This search looks for the thickness of a film with (11-20) faces giving Li4CuAuSb2 (R3m) a mean nearest-neighbour distance of 2.6243 Å, with a tolerance of 0.0020 Å. Each run is a PBEsol calculation in the unnamed code. Worth bearing in mind that runs are limited to 4.5, 6.8, 9 and 11.3 Å.

A first calculation at 9 Å comes out at 2.6195 Å. Too low so far. A second run at 6.8 Å is needed to see which way to move. Result: 2.6016 Å. The last step went the wrong way, so the next run is at 11.3 Å, on the other side. It gives 2.6249 Å. This is within tolerance, so the answer is 11.3 Å, giving 2.6249 Å against a target of 2.6243 Å. In all, three runs were needed.